## Finding the strain along [010] under uniaxial stress that gives GeSn3O8 (P2) the volume per atom we want

The question here is at which strain along [010] under uniaxial stress the volume per atom of GeSn3O8 (P2) reaches 11.086 Å³, within 0.006 Å³. We'll answer it with rSCAN calculations in VASP 6.6.1. Keep in mind that the choices are -1, 0, +1 and +2 %. We can't do a run at any other setting.

At +2 %, the result is 11.208 Å³. The value so far is too high, and we know that stretching a crystal usually gives it more volume. That points us to +1 %, which gives 11.167 Å³. A linear estimate based on the last two runs says about -1.0 %. The nearest setting we have is -1 %, giving 11.084 Å³. That lands inside the tolerance around the target of 11.086 Å³, so we stop.